This search varies the biaxial strain in the (001) plane for Ti2NbVSi4 (Pmmm) until its strain normal to the plane comes within 0.3 % of 3.7 %. Each run uses PBEsol in VASP 6.6.1. Runs are possible only at -3, -1.5, +1.5 and +3 %.

Starting at +3 %, the calculation returns −3.0 %.

With the value too low, the search turns to +1.5 %, because a crystal that is stretched in a plane usually gets thinner across it. The run gives −1.5 %.

The last two runs, joined by a straight line, point to about −3.7 %. The next run, at −3 %, the nearest available setting, gives 3.5 %.

This meets the target of 3.7 % within the tolerance, and the search stops.